**Finding the biaxial strain in the (100) plane that gives ZrPtS4 (P2/m) a chosen density**

The target is a density of 5.969 g/cm³ for ZrPtS4 (P2/m), within 0.010 g/cm³, and the variable to adjust is the biaxial strain in the (100) plane. Each run was a calculation with PBE+D3(BJ) in VASP 6.6.1. The calculations were limited to the settings -3, -2, -1 and 0 %. Any answer therefore refers to one of these values rather than to a point in between.

I started at 0 %, which gives 5.830 g/cm³. It is known that stretching a crystal usually lowers its density. As the result up to this point was too low, this pointed towards −2 %, which gave 5.973 g/cm³. Since this is within the tolerance, the search stopped at this point, having taken two runs.